We sought, among 11 crystals of space group P4/mmm, a crystal with a formation energy of -0.4345 eV/atom to within 0.1000 eV/atom. Candidates were calculated one after another with PBE using Quantum ESPRESSO 7.5. Earlier calculations provide the mean nearest-neighbour distance for all candidates, as summarised below.

```
candidate   mean nearest-neighbour distance (Å)
Sr3Ti2NbO9                                2.134
Ta3W                                      2.837
CsKNa2                                    4.224
YCoGe5                                    2.641
NaZr2BiO6                                 2.230
WMo3                                      2.741
TiWCN                                     2.147
LiCoO2                                    1.889
K2TlAuI6                                  3.135
KCuCl2                                    2.878
NaLiIn2O2                                 2.257
```

Earlier results for crystals of space group P4/mmm show that those with a larger mean nearest-neighbour distance mostly have a higher formation energy. This trend was used to guide the choice among the candidates. For Sr3Ti2NbO9, the first candidate, the calculation yields -3.0597 eV/atom. With the value below the target, the search moved to CsKNa2, a crystal with a larger mean nearest-neighbour distance (4.224 Å), which gives 0.0253 eV/atom. As the result exceeds the target, we turned to a crystal with a smaller mean nearest-neighbour distance, namely K2TlAuI6 (3.135 Å), which yields -0.7888 eV/atom. With the target set at -0.4345 eV/atom, the search did not yield a matching crystal. The rule applied throughout, together with the results obtained, constrains the mean nearest-neighbour distance of the wanted crystal to lie between 3.135 Å and 4.224 Å. None of the candidates not yet examined falls in this window, and the best approximation remains K2TlAuI6, with -0.7888 eV/atom.